**Search for the biaxial strain in the (001) plane that gives SnO (P4/nmm) the wanted density**

Here the question is at what biaxial strain in the (001) plane the density of SnO (P4/nmm) comes to 6.28 g/cm³ within 0.01 g/cm³, and it is answered by PBE+D3(BJ) calculations run in VASP. Runs are restricted to 0, +0.5, +1 and +1.5 %.

Starting at +1 %, the calculation yields 6.32 g/cm³. Given that stretching a crystal usually lowers its density, and that the value so far is too high, the next setting is +1.5 %. It gives 6.28 g/cm³. This lies within the tolerance, so the search ends here.